### Selection among crystals that contain titanium by maximum zone-centre phonon frequency without LO shift

Calculations with MACE-MPA-0+D3(BJ) in MACE, performed for one candidate at a time, were used to find which of 11 crystals that contain titanium has a maximum zone-centre phonon frequency without LO shift of 715.5 cm⁻¹, within 20.0 cm⁻¹.

Earlier calculations provide the bulk modulus for every candidate, as given below.

| candidate | structure | bulk modulus (GPa) |
|---|---|---|
| Mg2TiSiO6 | Cm | 164.8 |
| TiZn2GeO6 | R3 | 171.0 |
| NaTiCuN2 | P-4m2 | 73.9 |
| ZrHfTi2S8 | Pm | 81.0 |
| BaCaTi2O6 | P4mm | 125.8 |
| ZrTiPb2O6 | Fm-3m | 172.2 |
| ZrTiPb2O6 | Cm | 110.5 |
| Ba2CaTi3O9 | P-3m1 | 183.1 |
| Sr2ZrTiO6 | Amm2 | 134.4 |
| TiSn2Se3S3 | P3m1 | 33.0 |
| HfTiI8 | C2 | 10.4 |

For crystals that contain titanium, earlier results indicate that the maximum zone-centre phonon frequency without LO shift is mostly higher where the bulk modulus is higher. This served as a guide in the search.

The first candidate, Ba2CaTi3O9, gives a maximum zone-centre phonon frequency without LO shift of 790.7 cm⁻¹.

Being too high, the value calls for a lower bulk modulus. For Mg2TiSiO6, with 164.8 GPa, the result is 893.4 cm⁻¹.

Against the expected trend, Mg2TiSiO6 moved the result further from the target. Since the bulk modulus does not account for everything, we continued. Next, BaCaTi2O6 was chosen for its lower bulk modulus of 125.8 GPa, since the previous value was too high. It yields 762.3 cm⁻¹.

Following the linear estimate of about 111.9 GPa for the bulk modulus, the next candidate was ZrTiPb2O6 (Cm) (110.5 GPa), which yields 710.2 cm⁻¹.

No other candidates were needed, because this crystal meets the target of 715.5 cm⁻¹ within the tolerance.